### Searching among phosphorus-doped crystals that contain nitrogen for a crystal with a chosen change in volume per atom

The question here is which of 10 phosphorus-doped crystals that contain nitrogen has a change in volume per atom of 4.18 %, within 0.09 %. The change in volume per atom is calculated for one candidate at a time with r2SCAN+rVV10 in the unnamed code. As a starting point, the workflow draws on earlier calculations of the distance to the site's neighbours, listed here for every candidate.

| candidate | crystal structure | defect | mean distance to neighbours (Å) |
|---|---|---|---|
| Y4HfN5 | I4/m | P-doped, cell of 30 atoms | 2.5635 |
| CdSiN2 | Pna2_1 | P-doped, cell of 32 atoms | 2.1570 |
| KCSN | Pbcm | P-doped, cell of 32 atoms | 1.5873 |
| ZrHf2Ta3N6 | P3m1 | P-doped, cell of 48 atoms | 2.3668 |
| NbMo3C2N2 | P3m1 | P-doped, cell of 32 atoms | 2.3316 |
| GaN | zinc blende | P-doped, cell of 54 atoms | 2.1846 |
| Mg3N2 | P6_3/mmc | P-doped, cell of 70 atoms | 2.4679 |
| W2N3 | P6_3/mmc | P-doped, cell of 40 atoms | 2.4597 |
| Ti2AlN | P6_3/mmc | P-doped, cell of 32 atoms | 2.2487 |
| ZnGaNO | Pca2_1 | P-doped, cell of 32 atoms | 2.2284 |

In earlier results for phosphorus-doped crystals that contain nitrogen, crystals whose distance to the site's neighbours is larger mostly have a change in volume per atom that is smaller, which serves as a guide for the selection. Beginning with P-doped Y4HfN5, the workflow obtains a change in volume per atom of 3.60 %. The result falls short of the target, so the search moves to P-doped ZrHf2Ta3N6, whose distance to the site's neighbours of 2.3668 Å is smaller. It gives 2.17 %. Contrary to the rule of thumb, P-doped ZrHf2Ta3N6 lands further from the target, so the distance to the site's neighbours cannot be the only factor. The search goes on. With the last result too low, P-doped KCSN is chosen next for its smaller distance to the site's neighbours of 1.5873 Å. Its calculation gives 4.23 %. This crystal is therefore the one the search was looking for, and the search ends after three runs.